SrHfAl2O6 (Imm2): the strain along [100] under uniaxial stress that gives a density of 6.59 g/cm³ within 0.01 g/cm³ is sought. Each run uses PBE in GPAW 26.7.0. The grid of settings is fixed at -4.5, -3, -1.5 and 0 %, so every run has to use one of these.

At -1.5 % the result is 6.53 g/cm³. As stretching a crystal usually lowers its density, a value that is too low calls for a step toward -3 %. That run gives 6.59 g/cm³. This is within tolerance of the target, so the search ends.